The question addressed here was at which pressure the lattice parameter c of AlBAs2 (P-4m2) would equal 5.390 Å to within 0.004 Å. It was answered with r2SCAN calculations in VASP 6.6.1. The grid of settings comprised 0, 2, 4 and 6 GPa only.

The first run, at 0 GPa, gave 5.415 Å.
The run so far had given a value that was too high. The next setting, 4 GPa, was taken on the side indicated because pressure usually shortens the lattice parameters. It yielded 5.362 Å.
According to a linear estimate based on the last two runs, the target lay at about 1.9 GPa. The next run was therefore made at 2 GPa, giving 5.388 Å.
This was within the tolerance, and the search ended.

Each calculation reported in this section appears in the table below, in the order in which it was run.

\begin{tabular}{lr}
\hline
pressure (GPa) & c (Å) \\
\hline
0 & 5.415 \\
4 & 5.362 \\
2 & 5.388 \\
\hline
\end{tabular}